**A step-by-step screen of crystals that contain fluorine for a wanted maximum zone-centre phonon frequency without LO shift**

Our question is which of 13 crystals that contain fluorine has a maximum zone-centre phonon frequency without LO shift of 351 cm⁻¹, allowing a tolerance of 20 cm⁻¹. We calculate the maximum zone-centre phonon frequency without LO shift with PET-MAD-S 1.6 in UPET, one candidate after another.

Before we start, it helps to look at what earlier calculations tell us. The following table gives the volume per atom for each candidate.

| candidate | volume per atom (Å³) |
|---|---|
| InAsF4 (Cmmm) | 18.5 |
| NaBrF2 (R-3m) | 18.3 |
| AlGaAg6F12 (R-3m) | 13.9 |
| CsZnF3 (cubic perovskite) | 15.0 |
| CsCdIF2 (Pmmm) | 26.6 |
| AlAuPt2F12 (P-1) | 12.9 |
| Na2ScInF6 (Fm-3m) | 18.0 |
| CaCdPF (P4/nmm) | 18.5 |
| Li4AsF (R-3m) | 13.2 |
| HgHF (half-Heusler) | 13.4 |
| K2YTe2F (Cmmm) | 31.2 |
| Mo2Sn2N5F5 (Pm) | 15.0 |
| Mg2MoN2F (P-6m2) | 11.2 |

We can let earlier results guide the search. Among crystals that contain fluorine, those with a larger volume per atom have mostly shown a lower maximum zone-centre phonon frequency without LO shift.

Our first choice is NaBrF2. Its maximum zone-centre phonon frequency without LO shift turns out to be 497 cm⁻¹. This is too high, so we next try a crystal with a larger volume per atom: InAsF4, whose volume per atom is 18.5 Å³. It gives 424 cm⁻¹. To bring the value down toward the target, we pick a crystal with a larger volume per atom, namely CsCdIF2 with 26.6 Å³. It yields 340 cm⁻¹. That is close enough to 351 cm⁻¹, which makes this crystal the one we wanted. We needed three runs to find it.